**Setting the minimum direct gap of Ba2CeZrO6 (P4/mmm) by variation of strain along [110] under uniaxial stress**

Using PBEsol in VASP, runs on Ba2CeZrO6 (P4/mmm) are made at several values of strain along [110] under uniaxial stress until the minimum direct gap comes to 2.346 eV, within 0.004 eV. The accessible settings are limited to -1.2, 0, +1.2 and +2.4 %, and the answer is therefore confined to these values.

At −1.2 %, the result was 2.428 eV. Because the first run was made at the extreme setting and its result was too high, the search can proceed in one direction only. The run at +1.2 % followed and gave 2.370 eV.

A linear estimate from the last two results places the target near +2.2 %. The run at +2.4 %, the closest setting available, gave 2.345 eV. This result falls within the accepted tolerance around the target of 2.346 eV. No further setting was tested.

All runs mentioned so far are summarised below, in the order they were made.

| strain (%) | minimum direct gap (eV) |
|---|---|
| −1.2 | 2.428 |
| 1.2 | 2.370 |
| 2.4 | 2.345 |